The question for this part of the work was which of 9 crystals that contain tantalum reaches a maximum zone-centre phonon frequency without LO shift of 567.8 cm⁻¹, within 10.0 cm⁻¹. We answered it with PET-MAD-S 1.6 calculations in UPET, one candidate after another. The mean atomic mass of every candidate is already known and is listed in the table below.

```
candidate  structure  mean atomic mass (u)
TaNb4N5         I4/m                  62.3
TaMo            Cmmm                 138.4
HfTa2SiC4       P3m1                  77.1
TaRu11           R32                 107.7
Ta2SiC          Pmm2                 100.5
K6TaNbSe8         R3                  71.3
TaMo6           Fmmm                 108.1
TiTaSi3Ge         C2                  64.3
TaWMoSi6        Fmm2                  69.9
```

Among crystals that contain tantalum, a higher mean atomic mass has generally gone together with a lower maximum zone-centre phonon frequency without LO shift in earlier results, so the search was steered accordingly.

We began with TaWMoSi6 and obtained a maximum zone-centre phonon frequency without LO shift of 411.9 cm⁻¹. The result was too low. We therefore chose a candidate with a lower mean atomic mass, TaNb4N5 with 62.3 u, and obtained 564.8 cm⁻¹. This is the crystal that was sought, so the search ended here after two runs.